Which shear strain between [001] and [010] puts the mean nearest-neighbour distance of W2Mo2Se3S5 (Cm) at 2.418 Å, allowing 0.001 Å either way? Runs with PET-MAD-S 1.6+D3(BJ) in UPET provide the answer. Runs were possible at a fixed set of values, namely 0, +2.25, +4.5 and +6.75 %.

A first run at 0 % returns 2.429 Å.
The first run sat at one end of the range of settings, and its result came out too high. That leaves settings on one side only. The next run, at +2.25 %, gives 2.424 Å.
Drawing a straight line through the last two results points to about +4.9 %. The closest setting we can use is +4.5 %. It gives 2.418 Å.
That is within the tolerance, so the search ends here.